Screening platinum-doped crystals for a chosen maximum gap near the Fermi level

This section records a search among 16 platinum-doped crystals for one with a maximum gap near the Fermi level of 3.485 eV, within 0.080 eV. Each candidate was calculated in turn with r2SCAN+rVV10 in the unnamed code.

For each candidate, the distance to the site's neighbours is already known from earlier calculations. I collect these values in the following table.

```
candidate  crystal structure                      defect  mean distance to neighbours (Å)
Sb2S3                   Pnma  Pt-doped, cell of 40 atoms                             2.30
Hf3N4                  I-43d  Pt-doped, cell of 28 atoms                             2.34
Zr3Ni3Sb4              I-43d  Pt-doped, cell of 40 atoms                             2.74
AlCuO2              P6_3/mmc  Pt-doped, cell of 32 atoms                             1.99
GeO2                P4_2/mnm  Pt-doped, cell of 24 atoms                             1.97
MgSe             zinc blende  Pt-doped, cell of 54 atoms                             2.53
MoS2                P6_3/mmc  Pt-doped, cell of 24 atoms                             2.44
SnS2                  P6_3mc  Pt-doped, cell of 24 atoms                             2.41
HfS2               CdI2 type  Pt-doped, cell of 27 atoms                             2.43
MoSe2               P6_3/mmc  Pt-doped, cell of 24 atoms                             2.55
ZnO                 wurtzite  Pt-doped, cell of 36 atoms                             2.16
ScNiSb          half-Heusler  Pt-doped, cell of 48 atoms                             2.70
SiO2                P4_2/mnm  Pt-doped, cell of 48 atoms                             1.94
CdSiP2                 I-42d  Pt-doped, cell of 40 atoms                             2.36
InSe                     R3m  Pt-doped, cell of 28 atoms                             2.49
SrTiO3                I4/mcm  Pt-doped, cell of 40 atoms                             1.99
```

For platinum-doped crystals, earlier results indicate that a larger distance to the site's neighbours mostly goes with a smaller value of maximum gap near the Fermi level, and I chose the candidates with this in mind. A first run for Pt-doped MoSe2 gives 0.237 eV. Since the result is too low, the next candidate has a smaller distance to the site's neighbours. I chose Pt-doped SiO2 (1.94 Å), which gives 3.518 eV. After two runs, Pt-doped SiO2 meets the target with 3.518 eV.